At what strain along [001] under uniaxial stress does the band gap of TiO2 (Pbcn) reach 2.993 eV, within 0.004 eV? Calculations with r2SCAN in the unnamed code are used to answer this. The available settings are limited to -0.5, 0, +0.5 and +1 %.

The search begins at 0 %, with a result of 3.047 eV. This lies above the target, and the direction is not yet known. The second run, at -0.5 %, gives 3.074 eV.

The last two runs, joined by a straight line, point to about +1.00 %. At +1 %, the nearest available setting, the result is 2.990 eV. With this result inside the tolerance, the search is complete after three runs.